**Searching crystals that contain hafnium for a target band gap**

Among 9 crystals that contain hafnium, we look for a crystal whose band gap equals 2.75 eV within 0.20 eV. Each candidate is calculated in turn with rSCAN in Quantum ESPRESSO. A relaxation with PBE provides the crystal structures used here. The following table gives the mean atomic mass of each candidate, available before the search.

| candidate | structure | mean atomic mass (u) |
|---|---|---|
| ZrHf3O8 | Amm2 | 63 |
| HfTiO4 | Pc | 48 |
| ZrHfO4 | Pc | 56 |
| Sr2ZrHfO6 | I4/m | 54 |
| HfSi | Cmmm | 103 |
| Zr3HfN4 | P-6m2 | 64 |
| BaSrHfTiO6 | F-43m | 55 |
| Zr3HfO8 | I-42m | 48 |
| Ba2HfTiO6 | Fm-3m | 60 |

Earlier results for crystals that contain hafnium show that those with a higher mean atomic mass mostly have a smaller band gap, and this trend guides the choice among the candidates.

The search begins with ZrHfO4, which yields 4.39 eV.

The value exceeds the target, and we choose Zr3HfN4, whose mean atomic mass is higher at 64 u. It gives 0.00 eV.

The last two results place the target at a mean atomic mass of about 59 u on a straight line. Nearest among the remaining crystals is Ba2HfTiO6 (60 u), which gave 2.82 eV.

The result identifies this crystal as the one sought.